Question: what biaxial strain in the (001) plane gives HfSi2SnO8 (I-4m2) a mean nearest-neighbour distance of 1.6998 Å, within 0.0010 Å? Runs at several settings with PBE in VASP answer it. The available settings are -3.6, -2.4, -1.2 and 0 %. Runs at other values are not possible.

Run 1 is at -1.2 %. It gives 1.7160 Å. Current value: too high. Because stretching a crystal usually moves its atoms apart, the search moves toward -2.4 %. Result: 1.7082 Å. The linear estimate from the last two runs is about -3.7 %. The nearest setting that can be used is -3.6 %. It gives 1.7003 Å. Since this lies within the tolerance, the setting is accepted and the search ends.